The task is to pick from 11 crystals that contain antimony the one whose formation energy is -2.016 eV/atom, to within 0.060 eV/atom. Each candidate in turn is calculated with PBE+U, using VASP. The mean atomic mass of every candidate is known in advance. It is listed below.

| candidate | structure | mean atomic mass (u) |
|---|---|---|
| Ni3Bi2SbO9 | C2/m | 57 |
| Na3Cr2SbO6 | C2/m | 33 |
| Mn2Fe2Sb2O9 | P2_1/c | 41 |
| CrCoSbO6 | P4_2nm | 37 |
| Gd8BiSb5 | I-4 | 148 |
| Lu2Mn3Sb3O14 | C2/m | 50 |
| ZnCoSbO4 | P4_322 | 44 |
| Gd3CrSb5 | P6_3/mcm | 126 |
| EuCu2Sb2 | P4/nmm | 105 |
| CsNi4SbO7 | Cc | 46 |
| Mn3SbO4F3 | R3 | 37 |

Earlier results on crystals that contain antimony show mean atomic mass and formation energy rising together in most cases. So a higher mean atomic mass points to a higher formation energy.

First comes EuCu2Sb2, with a result of -0.443 eV/atom. That is too high. So we take a crystal with a lower mean atomic mass: Na3Cr2SbO6, at 33 u. It gives -1.989 eV/atom. This crystal fits. No further candidate is needed.